Searching among crystals that contain tin for a chosen band gap

Which of these 14 crystals that contain tin has a band gap of 1.339 eV, within 0.200 eV? To find out, we calculate the band gap candidate by candidate, with HSE06@PBE in GPAW 26.7.0. The crystal structures were not relaxed with the same method. That step had already been done with PBEsol. The table below lists the mean atomic mass of each candidate, which is already known.

| candidate | structure | mean atomic mass (u) |
|---|---|---|
| SnSiO4 | P2_1/c | 35 |
| SiGe2SnO8 | C2/m | 35 |
| Ag2SnCl6 | Fm-3m | 61 |
| Ba3Ta2SnO9 | P-3m1 | 69 |
| SrSnB2O6 | R-3 | 32 |
| Cd4SiSnO8 | F-43m | 52 |
| CaSnO3 | R-3 | 41 |
| Sr2ZrSnO6 | Fm-3m | 48 |
| K2BaSnO4 | C2/m | 50 |
| Zn4SiSnO8 | C2/m | 38 |
| K2SnCl6 | P2_1/c | 46 |
| CaHf2SnO6 | P4/mmm | 61 |
| KBa2Na3Sn2O8 | P1 | 47 |
| OsSnS | Pmn2_1 | 114 |

Earlier results for crystals that contain tin show that those with a higher mean atomic mass mostly have a smaller band gap. We use this to guide the choice of candidates. We start the search with CaSnO3 and obtain 4.720 eV. We are above the target, and a crystal with a higher mean atomic mass comes next: OsSnS, at 114 u. Its result is 0.937 eV. That lies below the target, so we look for a lower mean atomic mass. The choice is Ba3Ta2SnO9, whose mean atomic mass is 69 u, and the result is 2.624 eV. At this point the search has found no crystal that fits. The wanted mean atomic mass should lie between 69 u and 114 u, as the results and the guiding rule indicate, and no candidate left to try lies in that range. Across three runs, the closest value was 0.937 eV, for OsSnS.